**MgZnO2 (P-6m2): finding the pressure that gives a target lattice parameter c**

To find the pressure at which MgZnO2 (P-6m2) has a lattice parameter c of 4.22 Å, within 0.01 Å, a series of LDA calculations was run in CP2K. Only the settings 0, 1.5, 3 and 4.5 GPa were available for the runs.

A first calculation at 0 GPa returns 4.27 Å. At this point the result is too high. It is known that pressure usually shortens the lattice parameters. This points the search toward 3 GPa, where the value is 4.24 Å. A straight line through the last two runs reaches the target at about 5.0 GPa. The nearest available setting is 4.5 GPa, which gives 4.22 Å. This is within the tolerance of the target, so the search ends here.